For Sb (bcc), the pressure is sought that gives a volume per atom of 26.1 Å³, with a tolerance of 0.1 Å³. All runs use r2SCAN in VASP. The protocol allows calculations at 0, 1, 2 and 4 GPa and at no intermediate or further settings.

Run 1, at 0 GPa, gives 26.9 Å³.
The current result is too high. It is known that pressure lowers the volume per atom, so the search moves to 1 GPa, where the value is 26.5 Å³.
A straight line through the last two runs reaches the target at about 2.0 GPa. The nearest available setting is 2 GPa, which gives 26.1 Å³.
The value is within the tolerance, which ends the search after three runs.